This search concerns MgAl3 (Cmmm): which biaxial strain in the (001) plane brings its volume per atom to 18.49 Å³, within 0.06 Å³? Each run is a calculation with MEAM in LAMMPS. Only the settings -3, -1.5, 0, +1.5 and +3 % are available for runs.

A first run is made at 0 %. It gives 18.16 Å³. As stretching a crystal usually gives it more volume, and the present result is too low, the setting +3 % lies on the appropriate side. Its run gives 18.78 Å³. By a linear estimate from the last two runs, the target lies near +1.6 %. The closest available setting, +1.5 %, gives 18.45 Å³. The target is 18.49 Å³, and this result falls within the tolerance. The search ends after three runs.

All runs described above are listed below in the order in which they were made.

\begin{tabular}{lr}
\hline
strain (\%) & volume per atom (Å³) \\
\hline
0 & 18.16 \\
3 & 18.78 \\
1.5 & 18.45 \\
\hline
\end{tabular}